Among 11 films with (11-20) faces, we seek one with an ionisation energy of 4.725 eV ± 0.090 eV, computing candidates in turn with optB88-vdW using CP2K 2026.2. The calculations use structures previously relaxed with r2SCAN. From earlier calculations, the candidates have the following band gaps:

```
candidate         crystal structure   film  band gap (eV)
Pb2TeS(11-20)                  R-3m  8.7 Å          1.155
TaSiC2(11-20)                   R3m  6.4 Å          0.227
SnPb4Te5(11-20)                R-3m  9.1 Å          0.821
Al3In2P5(11-20)                 R3m  4.0 Å          2.157
ZnCd4Te5(11-20)                 R3m  4.5 Å          2.156
Al2GaAsP2(11-20)               P3m1  5.9 Å          0.550
BaAgAs(11-20)              P6_3/mmc  9.0 Å          0.349
Cs2O(11-20)                    R-3m  8.2 Å          0.694
Sc3AlN4(11-20)                 R-3m  7.7 Å          0.295
GaInAs2(11-20)                  R3m  4.2 Å          1.533
GaCuO2(11-20)                  R-3m  5.9 Å          0.615
```

Among films with (11-20) faces, a larger band gap has mostly gone with a higher ionisation energy in earlier results, and this guides the search.

The calculation begins with Al3In2P5(11-20) and yields 6.016 eV.

This is too high, so a crystal with a smaller band gap follows: Pb2TeS(11-20) (1.155 eV), giving 4.721 eV.

This crystal is the one sought, and the search ends.